At what biaxial strain in the (0001) plane does the mean nearest-neighbour distance of Hg5Se2S3 (R3m) reach 2.5906 Å, to within 0.0020 Å? This is answered with a series of PBEsol calculations in Quantum ESPRESSO 7.5. The permitted settings are fixed at -1, 0, +1 and +2 %, and no other values can be requested.

We start at 0 %, which gives 2.5777 Å. Because stretching a crystal usually moves its atoms apart and the current value is too low, the workflow selects +1 % as the next setting. It returns 2.5865 Å. Still short of the target, although the direction was correct. A run further on, at +2 %, returns 2.5945 Å. The search ends without a match. Settings +1 % and +2 % are adjacent and bracket 2.5906 Å, yet both results fall outside the tolerance. Of the two, +2 % comes closest with 2.5945 Å, and linear interpolation places the target at roughly +1.5 %.